### ZnCoNiSn (P4mm): finding the biaxial strain in the (001) plane that gives the wanted density

We calculate the density of ZnCoNiSn (P4mm) with PBE in SIESTA 5.4.2 at several values of the biaxial strain in the (001) plane, and stop when it reaches 9.012 g/cm³ within 0.020 g/cm³. At present the workflow accepts just the settings -2.4, -1.2, 0, +1.2 and +2.4 %.

At +2.4 %, the first calculation yields 8.800 g/cm³. The result so far is too low. Since stretching a crystal usually lowers its density, the search moves to 0 %, which gives 9.020 g/cm³. That meets the tolerance, and the search for 9.012 g/cm³ ends here. If we interpolate between the runs, exactly 9.012 g/cm³ falls at about +0.09 %.